Searching crystals that contain gold for a chosen volume per atom

Among 15 crystals that contain gold, one was sought with a volume per atom of 15.789 Å³, within 0.100 Å³. The EAM calculations, run in LAMMPS 22 Jul 2025, took one candidate at a time. The mean atomic mass was already known for every candidate, as the table below lists.

| candidate | structure | mean atomic mass (u) |
|---|---|---|
| Au2Pd3 | Immm | 142.64 |
| Cu3Ag3Au2 | P4mm | 113.52 |
| Au5Pt3 | R-3m | 196.26 |
| Au5Pt3 | P4mm | 196.26 |
| Au3W | Fm-3m | 193.69 |
| AlAuPd6 | P4/mmm | 107.81 |
| AuPd3 | Cmmm | 129.06 |
| Au5Mo | P-3m1 | 180.13 |
| Al2Cu2Ag2Au3 | P3m1 | 109.75 |
| CoCuAu | P3m1 | 106.48 |
| Au6PdPt | P4/mmm | 185.41 |
| Ni2AgAu | P2/m | 105.56 |
| AuPd3 | Pmm2 | 129.06 |
| Au2Pb | cubic Laves | 200.38 |
| TiAu | Pmma | 122.42 |

Earlier results for crystals that contain gold showed that those with a higher mean atomic mass mostly had a larger volume per atom, and this guided the choice.

The first candidate was CoCuAu, with a volume per atom of 13.602 Å³. The result fell short, so a crystal with a higher mean atomic mass came next. Au5Mo, at 180.13 u, gave 17.282 Å³. A straight line through the last two results put the target at a mean atomic mass of about 150.25 u. Of the remaining candidates, Au2Pd3 came nearest, with 142.64 u, and it gave 15.610 Å³. That was where the search stopped. Both the earlier results and the guiding rule pointed to a mean atomic mass between 142.64 u and 180.13 u, but none of the remaining candidates sat in that window. Au2Pd3 had come closest, at 15.610 Å³.